This search looks for the pressure that gives TaVN2 (P-6) a mean nearest-neighbour distance of 2.0012 Å. The tolerance is 0.0006 Å. Each run uses PET-OMAD-S in UPET 0.3.1. Only 0, 1.5, 3, 4.5 and 6 GPa can be used. Other settings are not available for runs.

First run: at 0 GPa, the value is 2.0026 Å. So far the result is too high. Since pressure usually brings the atoms closer together, the search moves to 3 GPa. That run gives 1.9967 Å. The results at 0 GPa and 3 GPa bracket the target. So 1.5 GPa, which lies between, is tried next. It gives 1.9996 Å. 0 GPa and 1.5 GPa are neighbouring settings. The target of 2.0012 Å lies between their results. Neither result is within the tolerance. The closest is 0 GPa, at 2.0026 Å. A straight line between the two results reaches the target at about 0.7 GPa.